This section locates, by PBE calculations in VASP 6.6.1, the biaxial strain in its plane for which the minimum direct gap of MoS2 (single layer) equals 1.530 eV within 0.008 eV. Calculations are available only at 0, +0.5, +1 and +1.5 %.

The calculation at 0 %, the starting point, gives 1.686 eV.

At the extreme setting the first result was too high, which leaves settings on one side only. The next run, at +1 %, gave 1.578 eV.

The linear estimate from the last two runs places the target near +1.44 %. We run at +1.5 %, the closest available setting, and obtain 1.527 eV.

With this, the search for 1.530 eV is complete after three runs.